## Looking through crystals of space group P2/m for the right volume per atom

The task is to pick out, from 8 crystals of space group P2/m, one with a volume per atom of 14.5 Å³ within 0.2 Å³. The candidates are calculated singly with PET-MAD-S 1.6 in UPET. The mean atomic mass is already known for every candidate and is listed below.

| candidate | mean atomic mass (u) |
|---|---|
| YSc8GaN10 | 32.92 |
| TaRe2Mo | 162.33 |
| Mg3SbAs | 53.92 |
| ZrWGe4O8 | 49.54 |
| Zr2TiN3 | 45.39 |
| YSc4GaN6 | 35.21 |
| Al5InN6 | 27.81 |
| WGe4PbO8 | 57.83 |

We lean on earlier results for crystals of space group P2/m, in which a higher mean atomic mass mostly goes together with a larger volume per atom.

The search opens with Zr2TiN3. Its volume per atom is 11.4 Å³.

The value is too low, so we went for WGe4PbO8, which has a higher mean atomic mass of 57.83 u. It gives 16.0 Å³.

The straight line through the last two results reaches the target at a mean atomic mass of about 53.77 u, so Mg3SbAs, with 53.92 u, is next. It comes out at 23.7 Å³.

The rule of thumb did not hold for Mg3SbAs, whose result is further from the target. Other factors besides the mean atomic mass play a part, so we keep going. To bring the value down to the target, we chose a crystal with a lower mean atomic mass, namely ZrWGe4O8 at 49.54 u. The result is 14.4 Å³.

This is the one we were looking for, found after four runs.